Searching among crystals of space group I-4m2 for a target band gap

We search 12 crystals of space group I-4m2 for one whose band gap equals 1.9 eV within 0.1 eV. Each candidate requires a calculation with HSE06, carried out in PySCF. The crystal structures had been relaxed with PBEsol before these calculations. The following table gives the known mean atomic mass of every candidate.

\begin{tabular}{lr}
\hline
candidate & mean atomic mass (u) \\
\hline
Cd2HgTe3 & 134.70 \\
Al2InP3 & 43.62 \\
Al2InP2N & 40.79 \\
LaAlSe3 & 80.56 \\
Al2InSb3 & 89.01 \\
Al2InAs3 & 65.59 \\
LaAlS3 & 52.41 \\
Al2InAsP2 & 50.94 \\
Cd2HgS3 & 86.93 \\
Cd2HgSe3 & 110.39 \\
Y2TeSe2 & 92.67 \\
Al2InSbAs2 & 73.40 \\
\hline
\end{tabular}

Earlier results for crystals of space group I-4m2 show that those with a higher mean atomic mass mostly have a smaller band gap. This guides the choice of the next candidate.

For Al2InP3, taken first, the result is 2.3 eV.

This is too high, so a crystal with a higher mean atomic mass is chosen next: Al2InAs3, with a mean atomic mass of 65.59 u. It gives 1.8 eV.

The result falls within the tolerance, and the search among the crystals stops here after two runs.